At which pressure does the lattice parameter a of W2Te3Se (P3m1) come to 3.3945 Å, within 0.0040 Å? Calculations with PBE+D3(BJ)-ATM in the unnamed code are used to answer this. Calculations are available only at the following settings: 0, 2, 4 and 6 GPa.

At 6 GPa, the first run yields 3.3730 Å. It is known that pressure usually shortens the lattice parameters. As the value was too low, the search moved to 4 GPa, and the result was 3.3963 Å. The deviation from the target is within the tolerance. The search therefore ends. Between the runs, the interpolated setting for exactly 3.3945 Å is about 4.15 GPa.